Search over 11 sheets that contain sulfur. Target electron affinity: 4.1 eV within 0.1 eV. Each candidate is a separate r2SCAN calculation in VASP. Before these calculations, the geometries were relaxed with PBE+D3(BJ). For each candidate, the band gap is already known from earlier calculations. The values are:

```
candidate                form  band gap (eV)
WMo3S8           single layer            1.9
SnS2       parallel, S over S            1.8
Hf3Se2S4         single layer            1.2
ZrSnS4           single layer            0.6
W5Se4S6          single layer            1.9
TiSn2S6              2 layers            0.8
Pt5Se8S2         single layer            1.5
PtS2                 3 layers            0.7
GeSnS4           single layer            1.3
HfS3                 2 layers            1.4
ZrHf2S6              2 layers            1.4
```

Guide for this search: among sheets that contain sulfur, those with a larger band gap mostly have a smaller electron affinity. This comes from earlier results.

First: ZrSnS4. Result: 6.3 eV. The value is too high, so the search moves to a larger band gap. WMo3S8 has 1.9 eV, and its result is 4.1 eV. The target was 4.1 eV. This crystal meets it. No further candidates are needed.